This search asks which strain along [010] under uniaxial stress gives Sc2GeTe3Se (Imm2) a density of 5.902 g/cm³, to within 0.010 g/cm³. Each step is an LDA calculation in GPAW 26.7.0. We can compute the crystal only at -3, -1.5, 0, +1.5 and +3 %.

The first run, at 0 %, gives 5.766 g/cm³. The value so far is too low. Since stretching a crystal usually lowers its density, the next run moves to -1.5 %, which gives 5.832 g/cm³. Drawing a straight line through the two latest points puts the target near -3.1 %. At -3 %, the nearest setting we can use, the value is 5.898 g/cm³. That meets the target of 5.902 g/cm³ within the tolerance, so no further runs are needed.

For reference, the table gathers all of these runs in the order they happened.

| strain (%) | density (g/cm³) |
|---|---|
| 0 | 5.766 |
| -1.5 | 5.832 |
| -3 | 5.898 |